# Determination of the biaxial strain in the (0001) plane at which LiIO3 (P6_3) attains a given minimum direct gap

At what biaxial strain in the (0001) plane does the minimum direct gap of LiIO3 (P6_3) come to 3.649 eV? A result within 0.010 eV is accepted, and each run is made with PBE in VASP. The settings at which a calculation may be performed are restricted to -2, -1, 0, +1 and +2 %.

First, the calculation is carried out at 0 %. The result is 3.748 eV. This is too high, and from a single run the direction of the next step cannot be known. A second run is therefore made at +1 %, giving 3.802 eV. From a linear estimate based on the last two results, the target should be reached near -1.8 %. The run is therefore made at -2 %, the closest setting available, and 3.655 eV is obtained. The result agrees with the target within the tolerance, so the search is stopped after three runs.